The task is to find the biaxial strain in the (001) plane at which ZrTiPd2Si4 (Pm) has a mean nearest-neighbour distance of 2.4843 Å, to within 0.0020 Å. The answer is sought through PET-OMat-S calculations in UPET 0.3.1. The available runs are limited to the settings -1.5, -0.75, 0, +0.75 and +1.5 %.

The initial run is made at +1.5 % and gives 2.5192 Å.

It is known that stretching a crystal usually moves its atoms apart. With the current value too high, the appropriate next setting is therefore +0.75 %, giving 2.5103 Å.

A straight line through the last two runs reaches the target at about -1.44 %. The nearest available setting, -1.5 %, gives 2.4829 Å.

The result meets the target within the tolerance, and the search stops here, after three runs.